Target: density of GeO2 (rutile) equal to 8.2 g/cm³, tolerance 0.2 g/cm³. Variable: share of Ge replaced by W. Method: PBEsol. Program: ABINIT 10.8.3. Runs are available only at the following settings: 0, 25, 50, 75 and 100 %.

Run 1, at 75 %: 9.8 g/cm³.

Since the value exceeds the target and a single point gives no slope, a run at 25 % follows. Result: 7.3 g/cm³.

The last two results, joined by a straight line, put the target near 43 %. The run is made at 50 %, the closest available setting, and gives 8.2 g/cm³.

This meets the target within the tolerance, which concludes the search.